Among 13 crystals that contain tellurium, we look for one whose density of states near the Fermi level comes to 0.452 states/eV per atom, allowing 0.010 states/eV per atom either way. We calculate the density of states near the Fermi level with r2SCAN+D3(BJ) in VASP 6.6.1, one crystal at a time. The atomic positions and cell shapes come from an earlier relaxation with PBE+D3(BJ). The table below lists the mean atomic mass of each candidate, which is already known:

```
candidate     structure  mean atomic mass (u)
Ga4Te3Se3          P2/m                  89.9
Ga2TeSe2            R3m                  85.0
As2Te            P4/nmm                  92.5
Bi2Te            P4/nmm                 181.9
Sb2Te            P4/nmm                 123.7
Sb2Te3             C2/c                 125.3
Al2TeSe2            R3m                  67.9
In2Sb2Te5Se          Cm                 119.0
Zn2Si2Te3Se3         Cm                  80.7
Sn2TeSeS2          P3m1                  84.7
BPTe4              I222                  92.0
La2TeI2            R-3m                 131.8
Mg2BiTe2       P6_3/mmc                 102.6
```

Earlier results for crystals that contain tellurium show that those with a higher mean atomic mass mostly have a higher density of states near the Fermi level as well. We can use this to guide our choice among the candidates.

1. To begin, we calculate Sb2Te3 and obtain a density of states near the Fermi level of 0.345 states/eV per atom.
2. Too low, so next comes La2TeI2 with a higher mean atomic mass of 131.8 u, giving 0.456 states/eV per atom.

Because this result is within the tolerance, this crystal is the one we were looking for.